Among 10 crystals that contain copper, which one has a mean nearest-neighbour distance of 2.075 Å, within 0.030 Å? We calculate the mean nearest-neighbour distance one candidate at a time with PBEsol in SIESTA 5.4.2.

Each candidate's mean atomic mass is already available, as listed here:

```
candidate	structure	mean atomic mass (u)
Cs2CuAsBr6	Fm-3m	88.37
ScGaCu2	Heusler	60.44
GaCuSe2	R-3m	72.80
Al4Ni5Cu3	P3m1	49.34
In7CuAu4	P-43m	137.93
GaCu6Pb	Pmm2	82.27
Al5Ni3Cu2	C2/m	43.81
Sr2CuO4	I4/mmm	43.25
SrCuPbO4	I4mm	60.34
Cu2ICl	P-4m2	72.36
```

So, going by earlier results for crystals that contain copper, a higher mean atomic mass mostly means a larger mean nearest-neighbour distance, and that is how the candidate is chosen. Our first pick is Al5Ni3Cu2. It comes out at 2.410 Å. We're above the target, so we pick Sr2CuO4, whose mean atomic mass of 43.25 u is lower. That gives 2.082 Å. That settles it: this crystal is the one we were looking for.